The task is to find, among 9 crystals of space group P-3m1, a crystal whose volume per atom is 32.5 Å³, allowing a deviation of 0.6 Å³. We calculate the candidates one after another with r2SCAN+D3(BJ) in VASP 6.6.1.

For every candidate the mean atomic mass is already known, as listed in the following table.

| candidate | mean atomic mass (u) |
|---|---|
| TiAs2O6F2 | 30 |
| MoTeSe | 101 |
| TiSb2O6F2 | 39 |
| In4SeS3 | 79 |
| In2TeSe | 109 |
| TiP2O6F2 | 22 |
| Al2TeSe | 65 |
| ZrSn3Se8 | 90 |
| WMoSe2S2 | 84 |

To choose among the candidates, we can draw on earlier results for crystals of space group P-3m1. In these, crystals with a higher mean atomic mass mostly have a larger volume per atom. The first candidate is TiSb2O6F2, with a calculated volume per atom of 13.6 Å³. The result lies below the target. We therefore turn to In2TeSe, which has a higher mean atomic mass of 109 u, and obtain 32.8 Å³. This crystal meets the target within the tolerance, which concludes the search.